# The formation energy of crystals that contain zinc: picking a crystal that meets a target

Let us find, among 13 crystals that contain zinc, one whose formation energy is -0.72 eV/atom within 0.09 eV/atom. We calculate the candidates one by one with LDA in Quantum ESPRESSO 7.5.

The candidates and their known mean atomic mass are as follows.

```
candidate              mean atomic mass (u)
ZnSe (zinc blende)                    72.18
MgZn2CdO4 (P4mm)                      41.43
Zn3Tl2TeN2 (P6/mmm)                   95.06
Zn2PHO5 (P-1)                         26.97
ScZnAlO4 (R3m)                        28.76
MgZn4CdS6 (R3m)                       49.22
Cs2ZnS2 (Ibam)                        79.06
KZn2Al2 (I4/mmm)                      44.76
MnZn6Be6FeCo2 (I-42m)                 42.19
Ba3Zn2Cd (P-3m1)                     109.19
Zn4SiGe3N8 (P1)                       38.72
Zn3BeHg3S7 (R3m)                      73.67
ZnPbSe2 (P-4m2)                      107.63
```

Earlier results for crystals that contain zinc show that those with a higher mean atomic mass mostly have a higher formation energy. We use this to guide the choice. As a first try we take MnZn6Be6FeCo2. The calculated formation energy is -0.03 eV/atom. Too high a result points to a lower mean atomic mass, and ScZnAlO4, at 28.76 u, is calculated next, yielding -3.09 eV/atom. Drawing a straight line through the last two points, we expect the target near a mean atomic mass of 39.16 u. The closest candidate left is Zn4SiGe3N8, at 38.72 u. Its result is -0.66 eV/atom. The result is close enough, so the search can stop here with this crystal.